## Matching a chosen density among crystals of space group I4mm: a worked exercise

Problem: which of 9 crystals of space group I4mm has a density of 11.06 g/cm³, within 0.10 g/cm³? We calculate the density one candidate at a time, with PBEsol in VASP 6.6.1.

We already have the mean atomic mass for each crystal. It is shown in the table.

```
candidate   mean atomic mass (u)
Ba3NbAlO7                   53.7
SnPbSeO2                    87.4
Mg4PbSe2S3                  55.9
Al4CoNiAg2                  55.2
KScIrO4                     48.6
In2Ag2Au                   128.5
LaYCuS4                     59.9
HgSnPbS3                   103.8
NbWO5                       51.0
```

Earlier results give us a guide for crystals of space group I4mm. The mean atomic mass and the density mostly rise together in them. So a higher mean atomic mass points to a higher density.

We start with Ba3NbAlO7. The calculation gives 6.17 g/cm³. We are below the target. We therefore move to a higher mean atomic mass. The candidate In2Ag2Au has 128.5 u and gives 11.01 g/cm³. The result agrees with the target 11.06 g/cm³ within the tolerance. The search ends with this crystal after two runs.